The question is at which pressure the change in volume per atom of BiClO (P4/nmm) reaches -5.6 %, within 0.3 %. Calculations with PBE+D3(BJ) in VASP answer it. The permitted settings are 2, 4, 6 and 8 GPa. Runs at other settings are not possible.

Run one is at 8 GPa. It gives -9.3 %. The first setting tried was the outermost one available. The value it produced was too low. Only one direction is left open. The next run uses 6 GPa and returns -7.5 %.

By a linear estimate, the target lies near 3.9 GPa. The next run uses 4 GPa, which is nearest. It gives -5.6 %. This is close enough to the target. No further runs are needed.